Which of 17 crystals of three elements has a longitudinal speed of sound of 5.701 km/s, to within 0.300 km/s, is determined by calculating one candidate after another with PBEsol in VASP 6.6.1.

The mean atomic mass of each candidate is already known and is listed in the following table.

```
candidate,structure,mean atomic mass (u)
LuCo3B2,P6/mmm,62
YCuO3,cubic perovskite,40
NbAlO4,Pbcn,31
CdPb3Te4,R-3m,156
ZnBe2Cu3,P-3m1,46
BPC2,Pmm2,16
Ti3VN4,Pm-3m,31
ZnCd3Se8,R-3,86
Cs2WCl6,Fm-3m,74
Ta3C2N,R32,97
GaB3P4,P-43m,28
AlPtMo6,Pm-3,100
TlAgSe2,I-42d,118
Rb6TeSe2,Immm,89
Rb2SeCl6,Fm-3m,51
LiLuO2,I4_1/amd,53
CdNi3N,Pm-3m,60
```

The choice of the next candidate was guided by earlier results for crystals of three elements, according to which the longitudinal speed of sound mostly falls as the mean atomic mass rises.

1. The search is started with Cs2WCl6, which gives 2.226 km/s.
2. As the value falls short of the target, a candidate with a lower mean atomic mass is chosen, namely NbAlO4 (31 u), which yields 8.863 km/s.
3. From a linear estimate, a mean atomic mass of about 51 u is expected to give the target. The calculation is therefore performed for Rb2SeCl6 (51 u), the closest remaining candidate, giving 2.789 km/s.
4. Assuming a linear relation between the last two points, the target corresponds to a mean atomic mass of roughly 41 u. Among the candidates left, YCuO3 is closest at 40 u, and it yields 7.093 km/s.
5. The straight line through the latest two results reaches the target near a mean atomic mass of 44 u. ZnBe2Cu3, whose mean atomic mass of 46 u is the closest of the remaining candidates, is calculated next and gives 5.604 km/s.

This is within the tolerance of the target, 5.701 km/s, and this crystal is therefore identified as the one sought. The search ended after five runs.